The task is to find, among 13 crystals that contain sodium, one whose linear thermal expansion coefficient at 300 K is 10.8 ×10⁻⁶/K to within 0.7 ×10⁻⁶/K. Each candidate is calculated in turn with PBEsol in VASP 6.6.1.

The table below lists the Debye temperature for each candidate, taken from earlier calculations.

| candidate | structure | elastic Debye temperature (K) |
|---|---|---|
| NaNbS2 | P6_3/mmc | 447 |
| NaMgSb | P4/nmm | 239 |
| NaMgAs | P4/nmm | 311 |
| Na2LiRh3O6 | C2/m | 497 |
| NaLi3S2 | Pn-3m | 444 |
| KNa3F4 | Pm-3m | 421 |
| K3NaMg4Sb4 | I4mm | 223 |
| NaCaP | P-62m | 441 |
| NaBiSe2 | R-3m | 211 |
| Na3LuY2S6 | C2/m | 342 |
| NaYS2 | R-3m | 365 |
| Na5Li3Te4 | P-43m | 198 |
| NaRhO2 | R-3m | 510 |

For crystals that contain sodium, earlier results suggest that the linear thermal expansion coefficient at 300 K tends to be smaller when the Debye temperature is higher. We let this guide the search. We start with NaLi3S2. The calculation gives 25.3 ×10⁻⁶/K. This is too high, so we turn to a crystal with a higher Debye temperature: NaRhO2, with 510 K. It gives 11.1 ×10⁻⁶/K. This crystal meets the requirement, and we stop here after two runs.